This search targets a lattice thermal conductivity at 300 K of 25.3 W/(m K) (within 0.6 W/(m K)) for ScAlN2 (R-3m) by varying the biaxial strain in the (0001) plane. All runs use PET-OMAD-S+D3(BJ) in UPET. The settings available to me were -1.6, -0.8, 0, +0.8 and +1.6 %, and I have no results in between.

The initial run at +1.6 % gives a value of 23.3 W/(m K). I began at an extreme of the setting range and obtained a value below the target. That left settings on one side only, and I continued with +0.8 %, which yielded 25.7 W/(m K). This matches the target of 25.3 W/(m K) within the tolerance, so I stopped the search after two runs.